Calculations with PBEsol in VASP 6.6.1 were used to find the thickness of a film with (0001) faces that brings the net spin moment per atom of VSi2 (P6_422) to 0.211 μB within 0.006 μB. Calculations are available only at 6.3, 8.4, 10.5 and 12.6 Å.

The first run, at 6.3 Å, gives 0.260 μB.
A value that is too high at the very end of the range leaves only the settings on one side to be tried, and the search accordingly moved to 10.5 Å, where the result was 0.186 μB.
The runs at 6.3 Å and 10.5 Å lie on either side of the target. The intermediate setting 8.4 Å gives 0.208 μB.
This value lies within the tolerance of the target, and the search stops here.